**MnI2 (C2/m): the strain along [010] under uniaxial stress that gives a wanted band gap**

Question: which strain along [010] under uniaxial stress gives MnI2 (C2/m) a band gap of 1.03 eV, to within 0.01 eV? Runs with GPAW 26.7.0 at the LDA level settle it. Structures were relaxed beforehand with rev-vdW-DF2. The calculations are limited to 0, +1.2, +2.4 and +3.6 %.

A first calculation at +3.6 % yields 1.08 eV.

Since the first run was already at an end of the range and came out too high, all remaining settings lie on one side. +2.4 % is next and gives 1.05 eV.

A straight line through the last two runs reaches the target near +1.6 %. The nearest available setting, +1.2 %, gives 0.99 eV.

Between the neighbouring settings +1.2 % and +2.4 % the result passes 1.03 eV, but neither lies within tolerance. The best available is +2.4 %, giving 1.05 eV. A linear estimate places the target at about +2.0 %.